A search among crystals of space group I-42m for a target transverse speed of sound

This section searches 14 crystals of space group I-42m for one whose transverse speed of sound equals 5.3 km/s, allowing a deviation of 0.1 km/s. Each candidate is calculated separately in SevenNet 0.13.0 with SevenNet-l3i5.

Earlier calculations provide the volume per atom for every candidate. These values are collected below.

```
candidate    volume per atom (Å³)
ZrCdCu2Se4                  25.37
NaMn2InSe4                  28.56
Al4CN2O                     11.07
Al4CSN2                     12.72
LiAg2AsO4                   13.93
NaMn2InS4                   24.39
Th4As3PTe4                  27.29
Fe2Co5NiPt8                 13.25
Zn4TeSe2S                   24.07
TiFeCu2Se4                  22.35
KLi2AsO4                    13.13
HfCu2HgS4                   21.75
TiCdCu2Se4                  24.23
KNa2AsO4                    15.84
```

The choice of candidates draws on earlier results for crystals of space group I-42m, which indicate that a larger volume per atom mostly goes together with a lower transverse speed of sound. As the first candidate, Zn4TeSe2S is calculated, yielding a transverse speed of sound of 2.1 km/s. Since the result falls short of the target, the next candidate is chosen with a smaller volume per atom. This is Al4CN2O, with a volume per atom of 11.07 Å³, and its calculation yields 5.3 km/s. The result matches the target of 5.3 km/s within the tolerance, so this crystal is identified as the one sought.